Among 8 crystals of space group I4/m, we want one whose elastic constant C12 is 142.77 GPa, within 3.00 GPa. The elastic constant C12 comes from PET-MAD-S 1.6 calculations in UPET, one crystal at a time. We already know the formation energy of every candidate from earlier calculations:

```
candidate  formation energy (eV/atom)
V4N5                          −1.1649
Sc4AlN5                       −2.0110
YSc4N5                        −2.1357
Sc4InN5                       −1.7605
TaNb4N5                       −1.1858
Sc4GaN5                       −1.7893
Sc5GeTe4                      −1.3006
Sc5PN4                        −1.9258
```

This rule holds for crystals of space group I4/m in earlier results: if the formation energy is higher, the elastic constant C12 is mostly higher too. It guides the search.

The first candidate is Sc4InN5. The calculation gives 99.61 GPa.

The result is too low. Next comes a crystal with a higher formation energy. We take Sc5GeTe4 (−1.3006 eV/atom) and get 37.63 GPa.

The rule of thumb fails for Sc5GeTe4. Its result moved away from the target. So the formation energy alone does not decide it. We go on. Since the result lies below the target, the next candidate should have a higher formation energy. The crystal V4N5, with −1.1649 eV/atom, gives 141.58 GPa.

So this crystal is the one we wanted. We stop.